The aim was a mean nearest-neighbour distance of 1.2922 Å for NaLi3H8N4 (C2), with a tolerance of 0.0007 Å, reached by varying the pressure. All runs were done in the unnamed plane-wave code at the r2SCAN level. Runs were available for 0, 1.5, 3 and 4.5 GPa, and only for these.

The run at 0 GPa came first and yielded 1.3030 Å. The value so far was too high. Because pressure usually brings the atoms closer together, the next run used 3 GPa, which gave 1.2922 Å. The search ended here, since the result was within the tolerance.